Goal: an ionisation energy of 5.33 eV, within 0.10 eV, among 8 films with (100) faces. Candidates are run singly with vdW-DF in SIESTA 5.4.2. All structures had been relaxed with PBEsol before these calculations.

Earlier calculations provide the following band gaps for the candidates.

| candidate | crystal structure | film | band gap (eV) |
|---|---|---|---|
| MgSiO3(100) | C2/m | 18.5 Å | 4.695 |
| SiGeO4(100) | P2_1 | 4.4 Å | 4.140 |
| Sr2ZrTiO6(100) | I4/m | 11.2 Å | 3.048 |
| Pb5Te2Se3(100) | C2/m | 6.4 Å | 0.847 |
| GaIn2As3(100) | I-4m2 | 8.4 Å | 0.987 |
| SiGe4(100) | C2/m | 17.2 Å, H-capped | 0.831 |
| MgCd4Te3Se2(100) | I-4m2 | 9.0 Å | 1.638 |
| Si2Sn(100) | Imma | 8.1 Å, H-capped | 0.892 |

Earlier results for films with (100) faces show that those with a larger band gap mostly have a higher ionisation energy. This guides the choice of the next candidate. Starting with SiGe4(100), the calculated ionisation energy is 4.60 eV. The result is below target. Next is MgCd4Te3Se2(100), with a larger band gap of 1.638 eV, giving 5.35 eV. The result lies within the tolerance, so the search stops at this crystal.